Among 12 crystals that contain indium, find one with a band gap of 2.2 eV (tolerance 0.1 eV). Calculations: PBE in CP2K 2026.2, one candidate per run. The crystal structures used here were relaxed with PBEsol first.

The table gives the mean atomic mass, known beforehand for all candidates.

| candidate | structure | mean atomic mass (u) |
|---|---|---|
| AlGa2InO6 | P-3m1 | 37.7 |
| BaIn2SnO6 | P4/mmm | 58.2 |
| Sc3AlInN5 | I4mm | 34.7 |
| In2Ni3Cu | P-6m2 | 78.2 |
| ScInN2 | Pm | 46.9 |
| Nb2InC | P6_3/mmc | 78.2 |
| Y2ScInN4 | Cm | 49.2 |
| YGa3In2N6 | P3m1 | 51.0 |
| MgHfIn2Se4 | P-3m1 | 93.5 |
| Sc3Ga2InN6 | Cm | 39.4 |
| YSc2In2N5 | Immm | 47.8 |
| Sc6InB2Sb | P4/mmm | 52.8 |

Among crystals that contain indium, those with a higher mean atomic mass have mostly had a smaller band gap in earlier results. That guides which candidate to try.

1. I started with Nb2InC. Its band gap comes out as 0.0 eV.
2. Fell short. Next, AlGa2InO6, whose mean atomic mass is lower at 37.7 u, gives 2.2 eV.

This crystal fits, so the search stops.